**Exercise: tuning the strain normal to the plane of AlGaSbAs (R3m) through the biaxial strain in the (10-10) plane**

Exercise: find the biaxial strain in the (10-10) plane for which the strain normal to the plane of AlGaSbAs (R3m) equals 0.98 % to within 0.10 %. We use PBEsol, as implemented in GPAW. Only the settings -2, -1, +1 and +2 % are available for the calculations.

A first calculation at -1 % yields 0.66 %. Physics helps here: a crystal that is stretched in a plane usually gets thinner across it. The current value is too low. So we move to -2 %. Its result is 1.37 %. We cannot hit 0.98 % with any available setting. The two neighbours -2 % and -1 % bracket it, but both fall outside the tolerance. The closer one is -1 %, which gives 0.66 %. By linear interpolation, the target corresponds to about -1.5 %.